We require a crystal, from 14 crystals of space group P4/mmm that contain carbon, whose Fermi velocity is 7.109 ×10⁵ m/s (tolerance 0.200 ×10⁵ m/s). Each candidate is calculated in turn with GPAW at the PBE level. Before these calculations, all structures had been relaxed using PBEsol. The candidates and their known mean atomic masses are listed below.

| candidate | mean atomic mass (u) |
|---|---|
| HfCrCN | 64.13 |
| TaWC2 | 97.20 |
| ZrVSiC | 45.57 |
| VCrCN | 32.24 |
| HfTaC2 | 95.87 |
| TiTaC2 | 63.21 |
| Ti2CN | 30.44 |
| Hf2CN | 95.75 |
| ZrCrCN | 42.31 |
| Zr2CN | 52.12 |
| TiCrCN | 31.47 |
| ZrAlSiC | 39.58 |
| TaNbC2 | 74.47 |
| ZrAlC2 | 35.56 |

Among crystals of space group P4/mmm that contain carbon, a higher mean atomic mass has generally gone with a higher Fermi velocity in earlier results, and the search is steered accordingly.

We began with ZrVSiC, which gives 3.155 ×10⁵ m/s. The value falls short of the target. We therefore moved to Hf2CN, whose mean atomic mass is higher at 95.75 u, and obtained 9.205 ×10⁵ m/s. The straight line through the two latest results meets the target at a mean atomic mass of about 78.37 u. Among the remaining crystals TaNbC2, with 74.47 u, is closest, and its result is 8.639 ×10⁵ m/s. Being too high, this points towards a lower mean atomic mass. The candidate TiTaC2, with a mean atomic mass of 63.21 u, gives 7.013 ×10⁵ m/s. This crystal meets the requirement, and no further candidates need checking.